The question here is the pressure at which the mean nearest-neighbour distance of SiGe (zinc blende) comes to 2.397 Å, within 0.001 Å. It is answered by calculations with optB86b-vdW in VASP 6.6.1. Calculations can be done at 0, 0.5, 1, 1.5 and 2 GPa and at no other setting.

A first calculation at 0.5 GPa yields 2.406 Å. It is known that pressure usually brings the atoms closer together. With the current value too high, the search continues at 1 GPa, which yields 2.401 Å. A linear estimate from the last two runs puts the target at about 1.40 GPa. The nearest available setting, 1.5 GPa, gives 2.396 Å. With this value the target of 2.397 Å is met, and no further run is needed.

The table below lists every run described above, in the order in which it was made.

<table>
<tr><th>pressure (GPa)</th><th>mean nearest-neighbour distance (Å)</th></tr>
<tr><td>0.5</td><td>2.406</td></tr>
<tr><td>1</td><td>2.401</td></tr>
<tr><td>1.5</td><td>2.396</td></tr>
</table>